Screening crystals that contain magnesium for a target band gap

Target: a band gap of 1.94 eV, within 0.10 eV, among 16 crystals that contain magnesium. Each candidate is calculated with rSCAN in GPAW 26.7.0, one after the other.

Values of the mean nearest-neighbour distance, known from earlier calculations, are available for every candidate:

| candidate | mean nearest-neighbour distance (Å) |
|---|---|
| Mg2SeS (P4/mmm) | 2.668 |
| MgHgTeSe (R3m) | 2.696 |
| Mg2Cu2AsP (P-6m2) | 2.497 |
| YMg (CsCl type) | 3.301 |
| Mg2Pt (antifluorite) | 2.701 |
| RbMgF3 (cubic perovskite) | 2.192 |
| MgZn2Te3 (P3m1) | 2.665 |
| MgC2 (I4/mmm) | 1.562 |
| MgAl (Fd-3m) | 2.910 |
| MgZn2S3 (P3m1) | 2.345 |
| Mg2Ge (antifluorite) | 2.760 |
| MgSe (wurtzite) | 2.573 |
| MgS2 (Pa-3) | 2.258 |
| MgSnPbTe3 (P3m1) | 3.106 |
| MgZn2Se3 (P3m1) | 2.466 |
| MgCdS2 (P3m1) | 2.475 |

Among crystals that contain magnesium, a larger mean nearest-neighbour distance mostly goes with a smaller band gap, according to earlier results. This guides the choice of candidates.

First calculated is Mg2Ge. Its band gap comes out as 0.40 eV. The result is too low, so the next candidate has a smaller mean nearest-neighbour distance: MgCdS2, with 2.475 Å. It gives 2.45 eV. The last two results define a straight line that meets the target at a mean nearest-neighbour distance of about 2.546 Å. The nearest remaining candidate, MgSe at 2.573 Å, yields 3.30 eV. The rule of thumb fails for MgSe, whose result is further from the target. Other factors besides mean nearest-neighbour distance play a part, and the search continues. With the value too high, MgHgTeSe follows, with a larger mean nearest-neighbour distance of 2.696 Å. It yields 0.71 eV. Linear estimate from the last two results: a mean nearest-neighbour distance of about 2.638 Å. Nearest candidate left: MgZn2Te3, with 2.665 Å, giving 1.86 eV. That is within the tolerance, which ends the search with this crystal.